### Pressure and the minimum direct gap of BaTe (rock salt)

The search described here concerns the pressure at which the minimum direct gap of BaTe (rock salt) attains 2.331 eV, allowing a deviation of 0.006 eV. It relies on calculations with r2SCAN, run in VASP. The set of permitted settings comprises 0, 0.5, 1 and 2 GPa and nothing beyond these.

A first calculation is carried out at 0 GPa and returns 2.359 eV.
A result above the target at the outermost setting leaves only one direction open for the search. The calculation proceeds to 0.5 GPa, which gives 2.328 eV.
With this result the target of 2.331 eV is met within the tolerance, and the search is complete.
Interpolating between the calculated points, the target of exactly 2.331 eV would be reached at approximately 0.452 GPa.